## Finding the biaxial strain in the (0001) plane at which Sb2TeSeS (R3m) reaches a target volume per atom

Calculations with PBE+D3(BJ) in VASP are used to locate the biaxial strain in the (0001) plane at which Sb2TeSeS (R3m) has a volume per atom of 26.67 Å³, within 0.03 Å³. Calculations are available only at -2.25, -1.5, -0.75 and 0 %.

Beginning at -2.25 %, the calculation returns 26.26 Å³.

It is known that stretching a crystal usually gives it more volume. Given a result that is too low, the search continued with -0.75 %, which gave 26.65 Å³.

The result is close enough to 26.67 Å³ to lie within the tolerance, so the search stops here.